## Which pressure gives KNaTa2O6 (Amm2) the minimum direct gap we want

Here's the question. At what pressure does the minimum direct gap of KNaTa2O6 (Amm2) reach 4.307 eV, within 0.006 eV? We answer it with HSE06@PBE calculations in GPAW 26.7.0. Structures first, then these numbers. The structures were relaxed with PBEsol. Runs are possible at 0, 2.5, 5, 7.5 and 10 GPa. That's the full list.

At 7.5 GPa, the result is 4.292 eV. That's our starting point. The value is too low. To see which way it moves, we need a second run. At 5 GPa it's 4.262 eV. Oops, further off than before. We go the other way, to 10 GPa. It gives 4.321 eV. Between 7.5 GPa and 10 GPa there is nothing else to try. The target 4.307 eV lies between them, yet both results miss the tolerance. We report 10 GPa, with 4.321 eV, as the closest. A straight line between the two suggests 8.8 GPa.